## Finding the biaxial strain in the (100) plane that gives GeS (Pnma) a chosen density

Our aim is a density of 4.085 g/cm³ for GeS (Pnma), within 0.010 g/cm³, by choosing the biaxial strain in the (100) plane. We find the right setting through rev-vdW-DF2 calculations done with VASP 6.6.1. The settings open to us are limited to 0, +1.2, +2.4 and +3.6 %, so only these can be considered.

The first run, at 0 %, gives 4.157 g/cm³. The result is too high. Physics helps with the next choice here: stretching a crystal usually lowers its density. Following this, we move to +1.2 %, which gives 4.080 g/cm³. That lies close enough to the target of 4.085 g/cm³, and the search is complete after two runs. An interpolation between the runs places 4.085 g/cm³ exactly at about +1.12 %.